### Pressure as a control parameter for the volume per atom of BN (Fmm2)

This protocol describes a search for the pressure at which the volume per atom of BN (Fmm2) equals 8.275 Å³ within 0.040 Å³. All runs use rev-vdW-DF2 in Quantum ESPRESSO. In this protocol, the allowed settings are fixed to 0, 1, 2 and 4 GPa. Intermediate settings cannot be run.

At 0 GPa, the first calculation gives 9.014 Å³. Known from physics: pressure lowers the volume per atom. With the current value too high, the search moves to 2 GPa and obtains 8.584 Å³. A straight line through the two latest points gives about 3.4 GPa. We run the nearest available setting, 4 GPa, and get 8.295 Å³. Since this value is within the tolerance, we stop here, after three runs.